The goal here is to find the biaxial strain in the (001) plane at which Zr3HfO8 (Amm2) has a band gap of 4.843 eV, within 0.010 eV. We answer this with r2SCAN, using VASP. For the structure relaxation, PBE was used, which is not the method behind the values shown here. You may choose only among -3, -2, -1 and 0 %, since no other settings can be run.

As a starting point, we take −3 %. The result is 4.925 eV.

The first run was made at an extreme setting, and the result was above the target. This leaves settings on one side only. We therefore try −2 % next and obtain 4.849 eV. With this result close enough to 4.843 eV, the search ends after two runs.